Which of the films that contain germanium has the wanted work function

To find which of 9 films that contain germanium had a work function of 3.992 eV (tolerance 0.020 eV), I calculated the work function candidate by candidate using GPAW with PBEsol. I started from the mean nearest-neighbour distance values that earlier calculations had produced for the candidates:

| candidate | crystal structure | film | mean nearest-neighbour distance (Å) |
|---|---|---|---|
| TiNiGe(010) | Pnma | 5.6 Å | 2.40 |
| Si2Ge3Pb(010) | Imm2 | 6.1 Å | 2.47 |
| CoPdGe(100) | P4/nmm | 3.6 Å | 2.41 |
| VGe2B(11-20) | P3m1 | 5.4 Å | 2.07 |
| WSiGe(010) | Cmmm | 12.0 Å | 2.58 |
| ScVGe4(110) | F222 | 4.3 Å | 2.57 |
| Ta3Si2Ge2Sn2(001) | – | 13 Å, Sn at the surface | 2.61 |
| ScNbSiGe(010) | Pmc2_1 | 15.5 Å | 2.56 |
| MnFeGe2(100) | P2_1 | 13.9 Å | 2.38 |

In earlier results for films that contain germanium, the work function was mostly smaller when the mean nearest-neighbour distance was larger, which I used to pick the next candidate.

1. I started with VGe2B(11-20), which gave 4.447 eV.
2. Since the value was too high, I went for MnFeGe2(100), with a larger mean nearest-neighbour distance of 2.38 Å. It came out at 4.319 eV.
3. That was too high, so I took a crystal with a larger mean nearest-neighbour distance next: WSiGe(010), with a mean nearest-neighbour distance of 2.58 Å. It gave 4.426 eV.
4. The step to WSiGe(010) led away from the target, against expectation, so the mean nearest-neighbour distance did not tell the whole story. The search continued. Since the value was too high, I went for Ta3Si2Ge2Sn2(001), with a larger mean nearest-neighbour distance of 2.61 Å. It came out at 3.981 eV.

That matched the target of 3.992 eV within the tolerance, which made this crystal the answer.